Target: a mean nearest-neighbour distance of 2.859 Å for CdTe (zinc blende), within 0.001 Å. The setting to vary is the biaxial strain in the (111) plane. All runs use PBE in CP2K. The search is limited to -1, 0, +1 and +2 %. Runs cannot be made at any other setting.

At 0 %, the first calculation gives 2.873 Å. So far the result is too high. Since stretching a crystal usually moves its atoms apart, the search moves to -1 %. That run gives 2.859 Å. The result meets the target of 2.859 Å within the tolerance. The search stops after two runs.